The question addressed here was at which biaxial strain in the (0001) plane the mean nearest-neighbour distance of ZrTiMn2O6 (R3) would equal 1.9981 Å to within 0.0010 Å. It was answered with PBEsol calculations in Quantum ESPRESSO. The grid of settings comprised 0, +1.2, +2.4 and +3.6 % only.

The first run, at +3.6 %, gave 2.0252 Å. The result was too high. It is known that stretching a crystal usually moves its atoms apart. The search therefore moved to +2.4 %, and this run gave 2.0171 Å. From the last two points, a linear estimate put the target at roughly -0.4 %. The closest setting, 0 %, was used next and gave 1.9988 Å. This was within the tolerance, and the search ended.